**Finding the pressure at which Sn2SeS (Pmn2_1) attains a chosen lattice parameter c**

This section concerns the pressure needed for the lattice parameter c of Sn2SeS (Pmn2_1) to reach 4.373 Å, within a tolerance of 0.020 Å. I ran r2SCAN+rVV10 calculations in the unnamed code at successive settings. Calculations can be carried out only at the following settings: 0, 2, 4 and 6 GPa.

I began at 0 GPa and obtained 4.520 Å.

It is known that pressure usually shortens the lattice parameters. As my value so far was too high, I moved to 2 GPa, where the calculation gave 4.371 Å. This is close enough to 4.373 Å to fall within the tolerance, so no further runs were needed.